## Crystals that contain yttrium with a prescribed transverse speed of sound

The target is a transverse speed of sound of 3.540 km/s, within 0.090 km/s, among 9 crystals that contain yttrium. Each candidate is calculated in turn with PBE, using VASP 6.6.1.

The table lists the candidates with their known mean atomic masses.

| candidate | mean atomic mass (u) |
|---|---|
| Y2ScAlN4 (R3m) | 38.2 |
| YAl2InO6 (R3) | 35.4 |
| YIn3N4 (Pm-3m) | 61.2 |
| Y2PN (P4/mmm) | 55.7 |
| Y2Mg3As4 (P-43m) | 61.2 |
| YPbPSe (P4/mmm) | 101.5 |
| Y2Te2Se (P-6m2) | 102.4 |
| LiYTe2 (R3m) | 87.8 |
| YSb (rock salt) | 105.3 |

Within crystals that contain yttrium, earlier results link a higher mean atomic mass to a lower transverse speed of sound in most cases, which guides the choice of candidates.

For Y2PN, the first candidate, the calculation gives 3.996 km/s.

Since the result exceeds the target, YIn3N4 follows, its mean atomic mass being higher at 61.2 u. The result is 3.574 km/s.

This is the crystal the search was looking for, found after two runs.